The aim was to find the biaxial strain in its plane for which the electron affinity of ZrS2 (single layer) equals 5.63 eV to within 0.01 eV. To this end, LDA calculations were run with SIESTA 5.4.2. No runs can be carried out except at -1, 0, +1 and +2 %.

The search was started at 0 %. The result was 5.58 eV. With the value below the target and only one run available, a second point was required. At −1 %, 5.63 eV was obtained. The tolerance is met, and the search is concluded with two runs in total.